The biaxial strain in the (001) plane at which La4ZnAs4O (P-43m) attains a chosen strain normal to the plane

We next determine the biaxial strain in the (001) plane that gives La4ZnAs4O (P-43m) a strain normal to the plane of 2.6 %, within 0.2 %, through a series of PBEsol calculations in VASP. Runs are available at -3, -1.5, +1.5 and +3 % and at no other settings.

Our first calculation was done at -1.5 %. It yields 1.2 %.

The value so far is too low. Since a crystal that is stretched in a plane usually gets thinner across it, the next run moved to -3 %, which gave 2.6 %. This meets the target of 2.6 % within the tolerance, which concludes the search.